At which biaxial strain in the (010) plane does the Fermi velocity of NbV (Cmmm) come to 3.849 ×10⁵ m/s, within 0.030 ×10⁵ m/s? I answered this with PBE calculations in FLEUR. Runs can be done at -2.4, -1.2, 0, +1.2 and +2.4 % and at no other setting.

I began with a run at 0 % and got 3.993 ×10⁵ m/s.

The value is too high, and one run alone does not show the direction. A second run at +1.2 % gave 3.837 ×10⁵ m/s.

Since this lies within the tolerance, no further runs were needed. The search took two runs in total.

Exactly 3.849 ×10⁵ m/s would be reached at about +1.11 %, by interpolation between the runs.